# Setting the biaxial strain in the (010) plane to reach a target mean nearest-neighbour distance in TaNbP2 (Imm2)

At which biaxial strain in the (010) plane does the mean nearest-neighbour distance of TaNbP2 (Imm2) come to 2.528 Å, within 0.001 Å? We answered this with PBEsol calculations in CP2K 2026.2. Only -1, -0.5, 0, +0.5 and +1 % are available as settings for the runs.

At 0 %, the result is 2.519 Å. It is known that stretching a crystal usually moves its atoms apart. The result so far was too low, so the next setting was +1 %. This gave 2.528 Å. The search stops here, since the result matches 2.528 Å within the tolerance.